Among 9 crystals of four elements, which one has a maximum zone-centre phonon frequency without LO shift of 371.4 cm⁻¹ to within 20.0 cm⁻¹? I find out by calculating candidates one by one with revPBE, in SIESTA.

The following table collects the mean nearest-neighbour distances of the candidates, taken from earlier calculations.

```
candidate	structure	mean nearest-neighbour distance (Å)
LiCrAsBr	P3m1	2.67
CdHgSeS	R3m	2.61
KLiTa2O6	R3	2.03
Ba2ZrSnO6	P4/mmm	2.29
Ca2ZrSnO6	P4/mmm	2.23
InAgPCl	P3m1	2.54
ScAlGa2N4	P-42m	1.97
LuNiPtSi2	I4mm	2.48
TiAlCoIr	Pmmm	2.62
```

The choice is guided by a trend seen earlier for crystals of four elements. Where the mean nearest-neighbour distance is larger, the maximum zone-centre phonon frequency without LO shift is mostly lower.

For Ba2ZrSnO6, the first candidate, the result is 667.9 cm⁻¹.

To bring the value down I take TiAlCoIr, whose mean nearest-neighbour distance of 2.62 Å is larger. It yields 361.0 cm⁻¹.

This crystal meets the target of 371.4 cm⁻¹, so the search ends here.